# Which strain along [1-100] under uniaxial stress gives AlInO3 (R32) the wanted minimum direct gap

The aim is to find the strain along [1-100] under uniaxial stress at which the minimum direct gap of AlInO3 (R32) comes to 2.686 eV, within 0.010 eV, using PBEsol calculations in VASP. The accessible settings are limited to -1.5, 0, +1.5 and +3 %, and no intermediate values can be run.

A first run at 0 % yields 2.784 eV. Since the value is too high and a single run gives no direction, a second run follows at -1.5 %, giving 2.811 eV. This moved away from the target, so +3 %, on the other side, is tried next and gives 2.571 eV. The last two runs, joined by a straight line, put the target near +0.8 %. +1.5 % is the closest available setting and gives 2.683 eV. The search is complete, since this value is within the tolerance.